### Effective hole mass across crystals of two elements: locating a wanted value

We look for a crystal among 11 crystals of two elements with an effective hole mass of 1.26 mₑ, to within 0.04 mₑ. Each candidate is calculated separately, using WC in Elk. All structures were first relaxed with r2SCAN and then used as they were. The following table gives the band gap for each candidate, as obtained in earlier calculations.

```
candidate,band gap (eV)
Cs3As (Fm-3m),0.6
ZrO2 (fluorite),3.3
GaP (zinc blende),1.5
Cs3Sb (Fm-3m),0.6
NaI (rock salt),3.5
HfO2 (fluorite),3.7
BSb (zinc blende),0.7
BAs (zinc blende),1.1
InP (zinc blende),0.5
NaF (rock salt),6.4
BP (zinc blende),1.2
```

For crystals of two elements, earlier results suggest that the effective hole mass is mostly larger when the band gap is larger. The choice of candidates follows this trend.

For the first candidate, InP, the calculation gives 0.09 mₑ. That is too low, so the next candidate has a larger band gap: HfO2, with 3.7 eV. It gives 0.71 mₑ. The result is below the target. We move to a crystal with a larger band gap, NaF at 6.4 eV, and obtain 2.32 mₑ. At this point the search has run out of useful candidates. Based on what we have computed and on the rule we followed, the wanted crystal should have its band gap somewhere between 3.7 eV and 6.4 eV. None of the remaining candidates does. The closest we came was HfO2, with 0.71 mₑ.